Among 13 crystals that contain boron, we seek a Young's modulus of 324 GPa, within 10 GPa. Each trial is one PET-OMAD-S calculation in UPET. Start from formation energy, known for each candidate from earlier calculations.

```
candidate         formation energy (eV/atom)
InBPN (R3m)                            -0.22
GaBSb2 (P-4m2)                          0.25
B6Bi (R-3m)                             0.16
BaBC7 (Amm2)                           -0.17
GaIn4BP6 (Cm)                          -0.11
GaBAs2 (P-4m2)                          0.01
ZrHf2BC2 (P3m1)                        -0.79
BP (wurtzite)                          -0.43
In2BP3 (P3m1)                           0.11
Sc2ZrB6 (R-3m)                         -0.97
Al2InB3N6 (P3m1)                       -0.68
InBSbP (R3m)                            0.11
TiVB2 (C2/m)                           -0.89
```

For crystals that contain boron, earlier results show that those with a higher formation energy mostly have a lower Young's modulus, so the choice follows formation energy.

The first candidate is GaBAs2, with a Young's modulus of 143 GPa. To bring the value up, we choose a lower formation energy. Al2InB3N6 has -0.68 eV/atom and gives 279 GPa. A linear estimate places the target at about -0.91 eV/atom in formation energy. Of the remaining crystals, TiVB2 (-0.89 eV/atom) is nearest. Result: 435 GPa. A straight line through the last two results puts the target at a formation energy of about -0.74 eV/atom. Of the crystals left, ZrHf2BC2 comes nearest (-0.79 eV/atom), and it gives 330 GPa. This crystal meets the tolerance and ends the search.